Among 9 crystals that contain calcium, one with an effective electron mass of 0.23 mₑ to within 0.01 mₑ is sought. Each candidate in turn is calculated with LDA in CP2K. The geometries come from an earlier relaxation with r2SCAN.

Previous calculations provide the band gap for all candidates.

```
candidate           band gap (eV)
CaMgCdO3 (C2/m)             1.576
K2CaMgF6 (Fm-3m)            6.563
CaCO3 (Pnma)                4.673
CaZnO2 (I4_1/amd)           2.361
CaMg2ZnCd2Se6 (Cm)          1.230
CaMg2ZnCd2O6 (Cm)           1.146
CaZnO2 (R3m)                2.215
RbCaCO3F (P-6m2)            4.129
CaMg2ZnCd2S6 (Cm)           1.814
```

For crystals that contain calcium, previous results indicate that the effective electron mass is mostly larger where the band gap is larger. The search uses this to select candidates.

CaMgCdO3 is taken first, with a result of 0.31 mₑ. To bring the value down, a crystal with a smaller band gap is needed. CaMg2ZnCd2O6, with 1.146 eV, gives 0.23 mₑ. It is thus the crystal that was looked for.